This search looks for the pressure giving Ba2TiPbO6 (P4/mmm) a lattice parameter c of 8.3242 Å, with a tolerance of 0.0200 Å. Each run is a SevenNet-l3i5 calculation in SevenNet. Runs can only be done at 0, 5, 10 and 15 GPa. Nothing in between is available.

We begin at 10 GPa, which gives 8.1657 Å. Current result too low. Physically, pressure usually shortens the lattice parameters. That points towards 0 GPa, which returns 8.3684 Å. Between 0 GPa and 10 GPa the value passes the target, so 5 GPa is tried next. Result: 8.2609 Å. Search ends without a match. The target of 8.3242 Å falls between the results for 0 GPa and 5 GPa, adjacent settings, and both miss by more than the tolerance. Best available: 0 GPa, giving 8.3684 Å. Linear interpolation puts the target at roughly 2.1 GPa.